Calculations with PET-OMat-S in UPET 0.3.1 are used to find out which share of Hf replaced by Sc brings the lattice parameter c of Hf2Ag (I4/mmm) to 12.044 Å, to within 0.008 Å. No settings other than 0, 5.56, 10 and 25 % can be used in the calculations.

The first run, at 5.56 %, gives 12.065 Å. So far the value is too high, and one run cannot tell which way to go. The second run, at 25 %, gives 12.190 Å. Following a straight line through the last two points, the target should be reached at about 2.3 %. At 0 %, the closest setting available, the result is 12.039 Å. This result is close enough to the target of 12.044 Å, and the search stops after three runs.